### Finding the biaxial strain in the (001) plane for a target minimum direct gap in Ca3PbF8 (Cmmm)

At which biaxial strain in the (001) plane does the minimum direct gap of Ca3PbF8 (Cmmm) come to 4.80 eV, within 0.02 eV? This is answered with calculations in SIESTA, using PBEsol. The available settings are limited to -3, -1.5, 0, +1.5 and +3 %.

A first calculation at -3 % yields 5.17 eV.

With the starting setting at the edge of what is available and its result above the target, the search can only proceed in one direction. It moves to -1.5 %, where the calculation returns 5.11 eV.

The last step went the right way but not far enough. The next run is at 0 %, further on. It gives 5.02 eV.

A straight line through the last two runs reaches the target at about +3.7 %. The nearest available setting is +3 %. It gives 4.80 eV.

The result falls inside the tolerance. The search is complete.

The table below gives each run in turn. The sequence matches the order of the work.

| strain (%) | minimum direct gap (eV) |
|---|---|
| -3 | 5.17 |
| -1.5 | 5.11 |
| 0 | 5.02 |
| 3 | 4.80 |